Which biaxial strain in the (001) plane gives KZnF3 (cubic perovskite) the mean nearest-neighbour distance we want?

For KZnF3 (cubic perovskite), the aim is a mean nearest-neighbour distance of 2.2103 Å, within 0.0003 Å. The question is what biaxial strain in the (001) plane gets there, and AM05 calculations in VASP answer it. Not every setting is open to calculation. Runs can be carried out at -0.5, 0, +0.5 and +1 % only.

At +0.5 %, the starting point, the result is 2.2113 Å.

The result so far is too high, and physics points the way: stretching a crystal usually moves its atoms apart. Moving accordingly to 0 % gives 2.2098 Å. Neither 0 % nor +0.5 % lands within the tolerance, although these neighbouring settings give results on either side of 2.2103 Å. The nearer one is 0 %, with 2.2098 Å. Interpolating in a straight line, the target would be reached at about +0.17 %.